This section concerns the share of In replaced by Ga needed for the density of BaNaIn3P4 (P-43m) to reach 3.477 g/cm³, within a tolerance of 0.040 g/cm³. I ran PBE calculations in VASP at successive settings. Calculations can be carried out only at the following settings: 0, 33.3, 66.7 and 100 %.

I started the search at 66.7 %, which gave 3.607 g/cm³.

The result is too high, but one point cannot show the direction of change, so I added a run at 100 %. This gave 3.398 g/cm³.

For the adjacent settings 66.7 % and 100 %, the results enclose 3.477 g/cm³ but remain outside the tolerance. I found the closest agreement for 100 %, with 3.398 g/cm³. Linear interpolation between 66.7 % and 100 % suggests that the target corresponds to about 87 %.